At which strain along [0001] under uniaxial stress does Cu5AuSn6 (P-3m1) have a uniaxial stress of 1.13 GPa, within 0.20 GPa? To find out, we run PBEsol calculations in GPAW 26.7.0 at several settings. Here the available settings are -1.5, -0.75, +0.75 and +1.5 %, and results exist for no others.

We begin at -0.75 % and obtain -1.08 GPa. As the value we have is too low, we use the fact that more stretching needs more tensile stress to decide where to go next. This points to +1.5 %, for which the calculation gives 1.98 GPa. The linear estimate from the last two runs is about +0.88 %, so the next run is at the nearest available setting, +0.75 %. It gives 1.01 GPa. This is within the tolerance, so the search ends here after three runs.